Searching among crystals that contain aluminium for a crystal with a given band gap

Here I look among 14 crystals that contain aluminium for one with a band gap of 3.387 eV within 0.100 eV, calculating each candidate in turn with r2SCAN in VASP. Before these calculations, I relaxed the crystal structures with rVV10.

Below is the mean atomic mass of every candidate, known before the search.

\begin{tabular}{lrr}
\hline
candidate & structure & mean atomic mass (u) \\
\hline
AlGaB2P4 & Pmm2 & 30.3 \\
AlBN2 & Amm2 & 16.5 \\
AlGaSbN & R3m & 58.1 \\
AlGa2B2N5 & Imm2 & 25.8 \\
AlGa4InN6 & Cmm2 & 42.1 \\
AlInAs2 & P-3m1 & 72.9 \\
AlGaB2N4 & Pmm2 & 21.8 \\
Al5BN6 & P-62m & 19.1 \\
AlN & P-6m2 & 20.5 \\
AlB5N6 & P-62m & 13.8 \\
AlGaB2Sb4 & Pmm2 & 75.7 \\
AlGaB2As4 & Pmm2 & 52.3 \\
AlGa2BN4 & Cm & 29.2 \\
AlGa2N3 & Fmm2 & 34.7 \\
\hline
\end{tabular}

In earlier results for crystals that contain aluminium, the band gap is mostly smaller when the mean atomic mass is higher. This tells me which candidate to try. I start with AlGaB2N4, whose band gap comes out as 2.885 eV. Too low. I move to a lower mean atomic mass and choose AlB5N6 (13.8 u), which gives 4.397 eV. A straight line through the last two results puts the target at a mean atomic mass of about 19.1 u. Of the crystals left, Al5BN6 comes nearest (19.1 u), and it gives 2.683 eV. I draw a straight line through the last two results. It meets the target at a mean atomic mass near 16.9 u, so I take AlBN2, with 16.5 u, and get 3.445 eV. This crystal is the answer, and I need no further candidates.